Which of 14 crystals of two elements has a Young's modulus of 138 GPa, within 7 GPa? The Young's modulus is calculated for one candidate at a time with SevenNet-0 in SevenNet 0.13.0.

The table below lists the mean nearest-neighbour distance of the candidates, as obtained in earlier calculations.

| candidate | mean nearest-neighbour distance (Å) |
|---|---|
| SiGe (Imm2) | 2.41 |
| Sn3N4 (P6_3/m) | 2.06 |
| Al3Ni (Cu3Au type) | 2.72 |
| Mg3In (Cu3Au type) | 3.18 |
| ScCu (CsCl type) | 2.82 |
| In4C3 (R-3m) | 2.23 |
| AlCo (CsCl type) | 2.47 |
| Ni3Ir (Pmm2) | 2.52 |
| Li5Al4 (P-3m1) | 2.74 |
| Al8Co3 (C2/m) | 2.55 |
| Fe2Ru (Fmmm) | 2.39 |
| CaLi5 (P6/mmm) | 2.98 |
| InN (wurtzite) | 2.18 |
| AlRh (CsCl type) | 2.60 |

Earlier results for crystals of two elements show a tendency for the Young's modulus to be lower when the mean nearest-neighbour distance is larger. This is used to guide the selection.

The search begins with Mg3In. Its Young's modulus is 20 GPa.

The result lies below the target. Moving to a smaller mean nearest-neighbour distance, we calculate Al8Co3 (mean nearest-neighbour distance 2.55 Å) and find 79 GPa.

The value falls short of the target, so we turn to a smaller mean nearest-neighbour distance and calculate In4C3 (2.23 Å), which yields 135 GPa.

In4C3 meets the target with 135 GPa, after three runs.